## Search for the strain along [100] under uniaxial stress that gives Al2GaN3 (Immm) a target minimum direct gap

At which strain along [100] under uniaxial stress does Al2GaN3 (Immm) have a minimum direct gap of 2.710 eV? A deviation of up to 0.007 eV is accepted. The search uses PBEsol calculations run in FLEUR. The set of accessible settings is limited to -0.8, 0, +0.8 and +1.6 %.

A first run at 0 % gives 2.808 eV. This value is too high. One run does not show which way to go. A second run is therefore made at +1.6 %. It gives 2.706 eV.

At +1.6 % the value is 2.706 eV. This is close enough to 2.710 eV. In total, two runs were made. Interpolation between the runs places the exact value of 2.710 eV at about +1.537 %.